## Shear modulus as a selection criterion within crystals that contain rhenium

The aim is to find, among 13 crystals that contain rhenium, a crystal whose shear modulus is 142.36 GPa to within 4.00 GPa. The shear modulus was computed with r2SCAN in the unnamed code, one candidate at a time.

The following table lists the mean nearest-neighbour distance of each candidate, taken from earlier calculations.

```json
[
  {"candidate": "ReTeS", "structure": "F-43m", "mean nearest-neighbour distance (Å)": 2.49},
  {"candidate": "Mn3Cd2Re3Ge4", "structure": "Cmmm", "mean nearest-neighbour distance (Å)": 2.58},
  {"candidate": "LiRePb2O6", "structure": "Fm-3m", "mean nearest-neighbour distance (Å)": 2.08},
  {"candidate": "Ta2Re3", "structure": "R-3m", "mean nearest-neighbour distance (Å)": 2.73},
  {"candidate": "HgReO3", "structure": "cubic perovskite", "mean nearest-neighbour distance (Å)": 2.12},
  {"candidate": "CrReO4", "structure": "P-43m", "mean nearest-neighbour distance (Å)": 1.81},
  {"candidate": "ReW3", "structure": "P4_2/mmc", "mean nearest-neighbour distance (Å)": 2.58},
  {"candidate": "Re2SiGe", "structure": "P2_1", "mean nearest-neighbour distance (Å)": 2.42},
  {"candidate": "NbRe2", "structure": "CdI2 type", "mean nearest-neighbour distance (Å)": 2.72},
  {"candidate": "Fe7RhRe4Si4", "structure": "P-43m", "mean nearest-neighbour distance (Å)": 2.47},
  {"candidate": "Mn2CdReGe2", "structure": "Cccm", "mean nearest-neighbour distance (Å)": 2.58},
  {"candidate": "ReGe2", "structure": "I4/mmm", "mean nearest-neighbour distance (Å)": 2.68},
  {"candidate": "ReGe2", "structure": "C2/m", "mean nearest-neighbour distance (Å)": 2.54}
]
```

Among crystals that contain rhenium, a larger mean nearest-neighbour distance mostly goes with a higher shear modulus, according to earlier results. This guides which candidate to try next.

A first calculation for Re2SiGe gives 88.78 GPa. This is too low, so the next candidate should have a larger mean nearest-neighbour distance. We chose Ta2Re3, with a mean nearest-neighbour distance of 2.73 Å, which gives 156.81 GPa. A linear estimate from the last two results places the target near a mean nearest-neighbour distance of 2.66 Å. The closest remaining candidate is ReGe2 (I4/mmm), at 2.68 Å, which gives 96.04 GPa. The value lies below the target. A crystal with a larger mean nearest-neighbour distance is therefore next: NbRe2, whose mean nearest-neighbour distance is 2.72 Å. It gives 141.14 GPa. With this result, the crystal is identified after four runs.